The task is to find which of 9 crystals of two elements has a mean nearest-neighbour distance of 1.92 Å, within 0.03 Å. The mean nearest-neighbour distance is calculated for one candidate at a time, with PBEsol+D3(BJ)-ATM in the unnamed code.

Each candidate's mean atomic mass is known already. These values are listed below.

| candidate | structure | mean atomic mass (u) |
|---|---|---|
| TiCu | P4/nmm | 55.7 |
| GaN | zinc blende | 41.9 |
| MgH2 | rutile | 8.8 |
| MgBr2 | rutile | 61.4 |
| SiGe3 | R3m | 61.5 |
| BeS | zinc blende | 20.5 |
| MgCl2 | rutile | 31.7 |
| MgF2 | rutile | 20.8 |
| RhRu3 | Cu3Au type | 101.5 |

Among crystals of two elements, a higher mean atomic mass has mostly gone together with a larger mean nearest-neighbour distance in earlier results. This trend, which we apply only within crystals of two elements, guides our choice. We start with SiGe3 and obtain a mean nearest-neighbour distance of 2.39 Å. That is too high, so the next candidate should have a lower mean atomic mass: BeS, with 20.5 u, which gives 2.08 Å. The value is too high. A lower mean atomic mass should help, so we take MgH2, whose mean atomic mass is 8.8 u, and obtain 1.91 Å. The search is thus finished after three runs, since this crystal is the one we set out to find.